**Films with (001) faces: search for a given electron affinity**

Goal: find among 15 films with (001) faces a crystal whose electron affinity is 1.74 eV, within 0.20 eV. Each candidate was calculated separately with LAK in VASP 6.6.1. Structure relaxation had been done in advance, with PBE.

Values of band gap for all candidates were available from earlier calculations:

<table>
<tr><th>candidate</th><th>crystal structure</th><th>film</th><th>band gap (eV)</th></tr>
<tr><td>SnO2(001)</td><td>I4_1/amd</td><td>15.6 Å</td><td>0.4</td></tr>
<tr><td>Sc2AlN3(001)</td><td>Immm</td><td>9.2 Å</td><td>1.2</td></tr>
<tr><td>Ca3Pb2Br10(001)</td><td>–</td><td>11 Å, Pb at the surface</td><td>3.4</td></tr>
<tr><td>ZrSnO4(001)</td><td>I4_1/amd</td><td>3.4 Å</td><td>0.9</td></tr>
<tr><td>NaBiO2(001)</td><td>C2/c</td><td>9.6 Å</td><td>2.4</td></tr>
<tr><td>Ge(001)</td><td>diamond</td><td>17.3 Å, H-capped</td><td>1.1</td></tr>
<tr><td>SrO(001)</td><td>rock salt</td><td>10.4 Å</td><td>2.7</td></tr>
<tr><td>TlCl(001)</td><td>rock salt</td><td>16.3 Å</td><td>3.1</td></tr>
<tr><td>LuNbO4(001)</td><td>P2_1</td><td>5.3 Å</td><td>2.7</td></tr>
<tr><td>LiAlO2(001)</td><td>P4_12_12</td><td>4.7 Å</td><td>4.0</td></tr>
<tr><td>KI(001)</td><td>rock salt</td><td>18.0 Å</td><td>4.4</td></tr>
<tr><td>AlPO4(001)</td><td>P2_1</td><td>13.5 Å</td><td>5.0</td></tr>
<tr><td>Ag2CO3(001)</td><td>P2_1/m</td><td>10.0 Å</td><td>1.5</td></tr>
<tr><td>CdSnO3(001)</td><td>Pnma</td><td>5.6 Å</td><td>1.3</td></tr>
<tr><td>NiWO4(001)</td><td>P2/c</td><td>9.9 Å</td><td>2.0</td></tr>
</table>

The choice followed earlier results for films with (001) faces, in which a larger band gap was mostly accompanied by a smaller electron affinity. First calculated was CdSnO3(001), with an electron affinity of 5.27 eV. Too high. The next candidate, LiAlO2(001), had a larger band gap of 4.0 eV and came out at 2.42 eV. A linear estimate gave about 4.6 eV for the band gap. The closest candidate left was KI(001), with 4.4 eV, and it came out at 1.62 eV. This was the crystal we were looking for, so the search ended after three runs.